The aim is a band gap of 5.4 eV, within 0.2 eV, among 13 crystals that contain oxygen. Each candidate gets its own G0W0@PBE calculation in VASP. No relaxation was part of these runs. The structures had already been relaxed with PBEsol.

Below, each candidate with its mean atomic mass, which is known beforehand.

```json
[
  {"candidate": "MgBe3O4 (Pm)", "mean atomic mass (u)": 14},
  {"candidate": "MgZnGeSnO6 (R3)", "mean atomic mass (u)": 38},
  {"candidate": "YGaCu2O4 (P-3m1)", "mean atomic mass (u)": 44},
  {"candidate": "ZrHfO4 (Cmmm)", "mean atomic mass (u)": 56},
  {"candidate": "ScAl3O6 (P-3m1)", "mean atomic mass (u)": 22},
  {"candidate": "YScAl2O6 (P-3m1)", "mean atomic mass (u)": 28},
  {"candidate": "Mg3ZnO4 (C2/m)", "mean atomic mass (u)": 25},
  {"candidate": "HfTiO4 (I4_1/a)", "mean atomic mass (u)": 48},
  {"candidate": "BaSrTiSnO6 (Pmm2)", "mean atomic mass (u)": 49},
  {"candidate": "ScBiTeO2 (I4mm)", "mean atomic mass (u)": 83},
  {"candidate": "MgBeO2 (P3m1)", "mean atomic mass (u)": 16},
  {"candidate": "CaTiO3 (Amm2)", "mean atomic mass (u)": 27},
  {"candidate": "Ba2ScNbO6 (Pmm2)", "mean atomic mass (u)": 51}
]
```

Among crystals that contain oxygen, a higher mean atomic mass has mostly gone with a smaller band gap in earlier results, so the choice is made with that in mind. Starting with CaTiO3, the result is 4.0 eV. Since this falls short, a candidate with a lower mean atomic mass is chosen: MgBe3O4 (14 u), which returns 8.2 eV. A linear estimate from the last two results places the target near a mean atomic mass of 23 u. The closest remaining candidate is ScAl3O6 (22 u), which gives 6.5 eV. With the value too high, Mg3ZnO4 comes next for its higher mean atomic mass of 25 u, and it gives 5.5 eV. Found it. This crystal meets the tolerance after four runs.